Calculations with PBEsol, carried out in GPAW, were used to determine the pressure at which the lattice parameter b of Ge2Sn2SeS3 (Pm) equals 3.83 Å within 0.01 Å. Calculations are available only at the following settings: 0, 2, 4 and 6 GPa.

At 4 GPa, the initial calculation yields 3.86 Å. As pressure usually shortens the lattice parameters, and the value obtained so far was too high, the search continued with 6 GPa. The result was 3.83 Å. This value lies within the tolerance of the target, and the search stops after two runs.